Task: among 13 point defects in crystals that contain carbon, find one with a change in volume per atom of -0.9 %, within 0.1 %. Each candidate is calculated in turn with PET-OMat-S in UPET. We already have the distance to the site's neighbours of each candidate from earlier calculations. They are listed below.

| candidate | crystal structure | defect | mean distance to neighbours (Å) |
|---|---|---|---|
| TiWC | P3m1 | Hf-doped, cell of 27 atoms | 2.1895 |
| NbSiC2 | P3m1 | Mo-doped, cell of 32 atoms | 2.0230 |
| Hf4C3N | Pm-3m | P-doped, cell of 32 atoms | 2.4490 |
| NbC | rock salt | 12.5% N | 2.3165 |
| ZrHf2C3 | P2/m | 16.7% B | 2.3913 |
| Si3GeC4 | P3m1 | N-doped, cell of 32 atoms | 1.9361 |
| ZrSiC2 | P3m1 | B-doped, cell of 48 atoms | 2.0541 |
| NbSi2C3 | P3m1 | B-doped, cell of 24 atoms | 2.0465 |
| Ti3Al2W3C4 | P-3m1 | 16.7% Zr | 2.3194 |
| Ti4WC5 | R-3m | 8.33% Nb | 2.2055 |
| HfTi2CN2 | Imm2 | Fe-doped, cell of 30 atoms | 2.2478 |
| TaSiC2 | P3m1 | As-doped, cell of 36 atoms | 2.4550 |
| TiTaSi2C4 | P3m1 | 25% Al | 2.0107 |

For point defects in crystals that contain carbon, those with a larger distance to the site's neighbours mostly have a larger change in volume per atom. This guides the choice.

B-doped NbSi2C3 is calculated first. Its change in volume per atom is 1.5 %. This is too high, so we need a smaller distance to the site's neighbours. N-doped Si3GeC4 has 1.9361 Å. Its result is -0.8 %. This crystal fits. The search stops here.